This search looks for the strain along [110] under uniaxial stress at which the volume per atom of ZnSe (zinc blende) equals 22.54 Å³, to within 0.02 Å³. All runs are done with r2SCAN+D3(BJ) in GPAW 26.7.0. Only 0, +1.5, +3 and +4.5 % are possible as settings for the runs.

The first run, at 0 %, gives 22.18 Å³. The current result is too low, and stretching a crystal usually gives it more volume. The search therefore continues with +3 %, which gives 22.44 Å³. A linear estimate from the last two runs points to about +4.2 %. The closest setting on offer is +4.5 %. It gives 22.55 Å³. That lies within the tolerance around the target of 22.54 Å³. The search stops here.